At what pressure does the volume per atom of Li2S (antifluorite) come to 13.7 Å³, give or take 0.1 Å³? This search answers the question with PBE+D2 calculations run in ABINIT. Runs are available at 0, 1.5, 3 and 6 GPa and at no other settings.

At 0 GPa, the starting point, the calculation yields 15.5 Å³.

The value obtained so far is too high. Since pressure lowers the volume per atom, the next run uses 1.5 GPa, which gives 15.0 Å³.

At 6 GPa, the available setting closest to the linear estimate of 5.4 GPa from the last two runs, the result is 13.7 Å³.

This is within the tolerance, so the search is complete.